# Tuning the biaxial strain in the (001) plane to reach a chosen volume per atom for TiRh (P4/mmm)

The exercise asked at which biaxial strain in the (001) plane the volume per atom of TiRh (P4/mmm) reached 14.42 Å³, within 0.02 Å³. Calculations with PBEsol in VASP were used to answer it. The available settings were -2, -1, 0, +1 and +2 %, and no calculations were made between or beyond them.

At -2 %, the first calculation gave 14.11 Å³.
Given a value that was too low, and given that stretching a crystal usually gives it more volume, the search moved to -1 %. The calculation returned 14.27 Å³.
According to a straight line through the two latest points, the target lay near -0.1 %. A run at 0 %, as close to this as possible, gave 14.41 Å³.
This was within the tolerance of the target, and the search ended after three runs.